# Search for a specific density among crystals that contain silicon

Which of the 13 crystals that contain silicon has a density within 0.100 g/cm³ of 5.816 g/cm³? I calculated the candidates in turn with PBE+D3(BJ), using VASP. Each candidate's mean atomic mass, which was available beforehand, is given below.

```
candidate     structure  mean atomic mass (u)
CaSi2              R-3m                 32.08
SiGeBi2Cl2         Pmm2                 98.26
CrSiTe3             R-3                 92.58
SiGeN2O              Cc                 28.95
ZnSiO3              R3m                 28.29
SiSnS4             P2/m                 45.84
Si4SnC7             P-6                 26.26
SiPCl              Ima2                 31.50
GeSiC2            P-6m2                 31.18
ZnAl2SiO6         P-3m1                 24.34
SiPbP2              R3m                 74.31
MgAl2SiO6         P-3m1                 20.23
Ni2Pt3Si3Ge2       Cmmm                 93.21
```

As a guide, earlier results for crystals that contain silicon suggest that a higher mean atomic mass usually goes with a higher density, and candidates are chosen on that basis.

Starting with GeSiC2, the result is 3.579 g/cm³. That is too low, so the next candidate should have a higher mean atomic mass: SiPbP2, at 74.31 u. It gave 4.859 g/cm³. The value is too low. Moving to a higher mean atomic mass, the next candidate was CrSiTe3, with 92.58 u, and it gave 5.875 g/cm³. This crystal is therefore the one that was sought.